Target elastic constant C33 of Hf (hcp): determination of the pressure

The pressure is sought at which Hf (hcp) has an elastic constant C33 of 229.2 GPa within 2.0 GPa. Each run is a PBEsol calculation in VASP. Calculations are available only at 0, 1.5, 3, 4.5 and 6 GPa.

The first run, at 1.5 GPa, gives 213.5 GPa. Too low. One run gives no direction, so a second is made at 3 GPa: 221.4 GPa. A straight line through the last two runs reaches the target at about 4.5 GPa. The nearest available setting, 4.5 GPa, gives 229.3 GPa. The target 229.2 GPa is met within the tolerance, which ends the search after three runs.